### Tuning the mean nearest-neighbour distance of In5BiSb4 (R3m) by strain along [0001] under uniaxial stress

The aim here is to find the strain along [0001] under uniaxial stress at which the mean nearest-neighbour distance of In5BiSb4 (R3m) reaches 2.8010 Å, within 0.0006 Å. The calculations use PET-OMAD-S+D3(BJ) in UPET 0.3.1. The settings available for the runs were 0, +0.75, +1.5 and +2.25 %, and no others.

Our first run is at +1.5 %, and it comes out at 2.8044 Å.
The value so far is too high. Since stretching a crystal usually moves its atoms apart, the next setting should lie on the side that corrects this, so we try +0.75 %, which gives 2.8013 Å.
That is close enough to the target of 2.8010 Å, and the search stops after two runs.